### Finding a crystal with the wanted ionisation energy among films that contain boron

Using PBEsol in VASP, we go through 9 films that contain boron one at a time, looking for an ionisation energy of 4.80 eV within 0.03 eV.

For reference, these are the mean nearest-neighbour distances of the candidates from earlier calculations.

```
candidate          crystal structure                     film  mean nearest-neighbour distance (Å)
AlGaBSb3(11-20)                 P3m1                    8.3 Å                                2.450
AlInB2Sb4(010)                    Cm                    8.1 Å                                2.381
AlB3P2N2(010)                     Cm                    6.1 Å                                1.648
AlB3PN3(010)                      Cm                    7.0 Å                                1.554
AlB3As2P2(010)                    Cm                    3.4 Å                                1.956
AlBSb2(11-20)                    R3m                    8.0 Å                                2.360
Al2BAsP2(100)                   Imm2                    7.3 Å                                2.102
Al2BAs3(010)                       –  11 Å, As at the surface                                2.224
B10As2P3N5(11-20)                  –   7 Å, As at the surface                                1.636
```

Earlier results give a guide for films that contain boron: when the mean nearest-neighbour distance is larger, the ionisation energy is mostly lower.

The first candidate, B10As2P3N5(11-20), comes out at 4.85 eV. That is too high, so next we take a crystal with a larger mean nearest-neighbour distance: AlB3P2N2(010), whose mean nearest-neighbour distance is 1.648 Å. It gives 4.81 eV. Close enough to 4.80 eV. This crystal is the one we were after.